The task is to find the biaxial strain in the (11-20) plane at which LaAlO3 (R-3c) has a density of 6.284 g/cm³, within 0.010 g/cm³. The calculations are carried out with CHGNet 0.3.0+D3(BJ) in the chgnet package. Calculations are possible at 0, +1, +2 and +3 %, but not at any setting in between.

A first run at +1 % yields 6.450 g/cm³. The current value is too high, and stretching a crystal usually lowers its density. This points towards +3 %, where the result is 6.288 g/cm³. This result is close enough to the target, so no further runs are needed.